For Cr2Al (I4/mmm), I look for the pressure at which the mean nearest-neighbour distance comes to 2.4358 Å, within 0.0010 Å, using r2SCAN in VASP. The available runs cover 0, 2, 4 and 6 GPa, with nothing in between.

I start at 6 GPa and get 2.4159 Å. So far the value comes out too low. I choose 4 GPa next because pressure usually brings the atoms closer together, and it gives 2.4224 Å. Going by a straight line through the last two points, the target lies at about -0.1 GPa. So I take 0 GPa, the nearest setting, which gives 2.4360 Å. This meets the target 2.4358 Å within the tolerance, so no further runs are needed.

You can find every run from above in this table, kept in the order in which I made them.

```
pressure (GPa)  mean nearest-neighbour distance (Å)
6                                            2.4159
4                                            2.4224
0                                            2.4360
```